Finding the biaxial strain in the (100) plane that gives Li2AsPS6 (Cm) a target effective electron mass

We want to find the biaxial strain in the (100) plane at which Li2AsPS6 (Cm) has an effective electron mass of 2.304 mₑ, to within 0.020 mₑ, using PBE in Quantum ESPRESSO. Because runs can only be done at 0, +1, +2 and +3 %, the question has to be settled at one of these settings.

A first run at +1 % comes out at 2.264 mₑ.

Since the value is too low and one point alone gives no direction, we try 0 % next, which yields 2.374 mₑ.

Between the neighbouring settings 0 % and +1 % the result passes the target of 2.304 mₑ, yet neither of them lands within the tolerance. The closest we can get is +1 %, which gives 2.264 mₑ. A linear estimate between the two places the target at about +0.6 %.